# On the strain along [100] under uniaxial stress required for a given density of Al6CoIr5 (Cmmm)

At which strain along [100] under uniaxial stress does the density of Al6CoIr5 (Cmmm) come to 12.140 g/cm³, within 0.010 g/cm³? Calculations with PBE, carried out in VASP 6.6.1, are used to answer this. Calculations can be carried out only at the following settings: -2, -1, 0, +1 and +2 %.

At 0 %, the first calculation yields 12.177 g/cm³. It is known that stretching a crystal usually lowers its density. As the value so far is too high, the next setting lies on the side this indicates, and the run at +1 % gives 12.118 g/cm³. Since 0 % and +1 % are adjacent settings whose results enclose the target of 12.140 g/cm³, and neither lies within the tolerance, no suitable setting exists. The best available is +1 %, giving 12.118 g/cm³. A linear estimate between the two results puts the target at about +0.6 %.